### Looking through crystals that contain scandium for a set value of band gap

Our target is a band gap of 1.18 eV, within 0.10 eV, among 9 crystals that contain scandium. The band gap is calculated one crystal at a time with PBE in FLEUR MaX-R8.1.

The table below gives the mean atomic mass of each candidate, which is known beforehand.

| candidate | mean atomic mass (u) |
|---|---|
| GdScO3 (P3m1) | 50.0 |
| Sc2CO (R3m) | 29.5 |
| Y3Mg4Sc (Im-3m) | 51.1 |
| Lu3ScS4 (Pm-3m) | 87.3 |
| ScInN2 (P-1) | 46.9 |
| ScNiSb (half-Heusler) | 75.1 |
| Sc4Ti3O12 (R-3) | 27.1 |
| YSc3InN5 (R3m) | 40.9 |
| ScAlN2 (I4_1/amd) | 25.0 |

Earlier results for crystals that contain scandium show that those with a higher mean atomic mass mostly have a smaller band gap. We use this to guide the choice.

1. Starting with Sc4Ti3O12, we get 2.64 eV.
2. That is too high, so next we take a crystal with a higher mean atomic mass: Y3Mg4Sc, whose mean atomic mass is 51.1 u. It gives 0.00 eV.
3. By a linear estimate, the target should sit at a mean atomic mass near 40.4 u. So we try YSc3InN5, whose mean atomic mass of 40.9 u is closest, and obtain 0.53 eV.
4. Going by a straight line through the last two points, a mean atomic mass of about 28.4 u should hit the target. The nearest candidate left is Sc2CO (29.5 u), giving 1.10 eV.

That is within the tolerance, so the search is over.